At which biaxial strain in the (0001) plane does LiPF6 (R-3) have a minimum direct gap of 10.04 eV, within 0.01 eV? Calculations with HSE06@PBE in GPAW provide the answer. The atomic positions and cell shapes had already been relaxed with PBE before the present calculations. Runs exist for 0, +1, +2 and +3 % and for no other settings, so the question has to be answered on this grid.

The first run, at 0 %, gives 10.09 eV. Since the first run, made at the end of the range, gave a value that was too high, every setting that could lower it lies on the same side. We take +1 % next and find 10.03 eV. This agrees with the target within the tolerance, which concludes the search. Between the runs, an interpolation places the exact value of 10.04 eV at about +0.83 %.